Using GPAW with HSE06@PBE, we calculate the ionisation energy of one candidate at a time until one of the 11 films that contain aluminium comes within 0.090 eV of 6.326 eV. Keep in mind that the structures were not relaxed with the same method: the relaxation was done with PBE. For each candidate, the band gap is known from previous calculations. We list these values first.

```
candidate          crystal structure    film  band gap (eV)
Al2GaSb3(010)                   Imm2  13.2 Å           1.09
Al4GaP5(100)                     I-4   8.7 Å           1.31
Ga3AlN4(010)                      Cm   4.8 Å           2.55
AlGa4P5(100)                     I-4  17.4 Å           1.86
AlInS3(10-10)                    R-3   5.5 Å           2.77
Al4SbAs3(010)                     Cm  10.4 Å           1.31
Al2GaP3(010)                      Cc  17.5 Å           1.85
Li3Al2GaO6(10-10)               P31m   4.6 Å           3.90
AlInO3(010)                       Cc   6.1 Å           3.60
Al2CS(11-20)                     R3m  13.8 Å           1.69
AlGa2SbAs2(100)                 Imm2   4.2 Å           1.66
```

We can use what is known about films that contain aluminium. In earlier results, those with a larger band gap mostly had a higher ionisation energy, and we choose the next candidate accordingly.

For AlGa2SbAs2(100), our first candidate, the calculation gives 5.370 eV. To bring the result up, we pick a crystal with a larger band gap, namely AlInS3(10-10) at 2.77 eV. The calculation gives 7.099 eV. The linear estimate gives a band gap of about 2.27 eV. The nearest candidate left is Ga3AlN4(010), whose band gap is 2.55 eV, and its result is 6.375 eV. So this crystal fits the target within the tolerance, and we stop here.